The question addressed is which of 10 crystals of space group C2/m that contain palladium reaches a degree of spin polarisation near the Fermi level of 73.37 %, within 0.80 %. The degree of spin polarisation near the Fermi level is obtained candidate by candidate from WC calculations in FLEUR MaX-R8.1. The crystal structures used in these calculations had previously been relaxed with PBEsol. The candidates are listed below together with their mean atomic mass, which is known beforehand.

```
candidate  mean atomic mass (u)
FePd3                        94
Ni3Pd                        71
FeCo2Pd                      70
Mn2PdPt                     103
Co3Pd                        71
Fe2PdPt                     103
Co5Pd3                       77
Co2PdPt                     105
Ni7Pd                        65
Ni2PdPt                     105
```

Since earlier results for crystals of space group C2/m that contain palladium show a lower degree of spin polarisation near the Fermi level mostly where the mean atomic mass is higher, the candidates are chosen with this in view.

1. FePd3 is calculated first. Its degree of spin polarisation near the Fermi level is 59.18 %.
2. As the result falls short of the target, the next candidate should have a lower mean atomic mass. Co5Pd3, at 77 u, is chosen and yields 72.76 %.

This result matches the target within the tolerance, so the crystal is the one being looked for. The search required two runs.